**Determination of the share of Nb replaced by Ta at which Nb2As3P (C2/m) attains a prescribed lattice parameter b**

The following question is considered: at which share of Nb replaced by Ta is a lattice parameter b of 3.3421 Å obtained for Nb2As3P (C2/m), within 0.0010 Å? It is answered by calculations with MACE-MPA-0 in MACE. The settings open to calculation are restricted to 0, 25, 50, 75 and 100 %.

At 25 %, the first run yields 3.3291 Å. The value obtained is too low. To establish which way to go, a further run is carried out at 0 %, which yields 3.3222 Å.

A straight line through the last two runs reaches the target at about 72 %. The nearest available setting is 75 %, which gives 3.3418 Å. This value lies within the tolerance of the target, so the search is concluded after three runs.